### Finding the strain along [010] under uniaxial stress at which Zn6TeSe3S2 (Cm) reaches a target band gap

At which strain along [010] under uniaxial stress does the band gap of Zn6TeSe3S2 (Cm) reach 0.717 eV, within 0.020 eV? We answer this with LDA calculations in GPAW 26.7.0. The crystal structures were relaxed beforehand with PBEsol. We can only run the calculation at -3.6, -2.4, -1.2 and 0 %. No other settings are available.

We start at 0 %. The result is 0.951 eV. The first run already sat at an end of the range and came out too high. So the search can only move in one direction. We try −2.4 % next. It gives 0.774 eV. A linear estimate puts the target at about −3.2 %. We choose the nearest setting, −3.6 %. The run gives 0.663 eV. The search ends without a match. The settings −3.6 % and −2.4 % are next to each other, and 0.717 eV lies between their results. Both miss the tolerance. −3.6 % comes closest, at 0.663 eV. Linear interpolation between the two gives about −3.0 %.